At which biaxial strain in the (001) plane would the strain normal to the plane of Rb2K3Cl5 (C2/m) come to -0.975 %, within 0.200 %? We answered this with SevenNet-0+D3(BJ) runs in SevenNet. The search was limited to the settings for which runs were possible, namely -2, -1, +1 and +2 %.

The search began at -1 %, with a result of 1.223 %. So far the value had been too high. As a crystal that is stretched in a plane usually gets thinner across it, the search continued at +2 %, where the result was -1.836 %.

A straight line through the last two runs reached the target at about +1.2 %. The nearest available setting was +1 %, which gave -0.990 %. This met the target of -0.975 % within the tolerance after three runs in total.